### The change in volume per atom of SiO2 (I4/mmm) as a function of pressure

For SiO2 (I4/mmm), the task is to locate the pressure that gives a change in volume per atom of −3.78 %, with a tolerance of 0.30 %. The runs are done with non-SCC DFTB in DFTB+. We cannot choose the setting freely, because runs are possible only at 3, 6, 9 and 12 GPa.

Our first run is at 3 GPa. It gives −2.05 %. Since the first run, made at the end of the range, gave a value that was too high, every setting that could lower it lies on the same side. We take 6 GPa next and find −3.94 %. This is within the tolerance of the target, so the search ends here.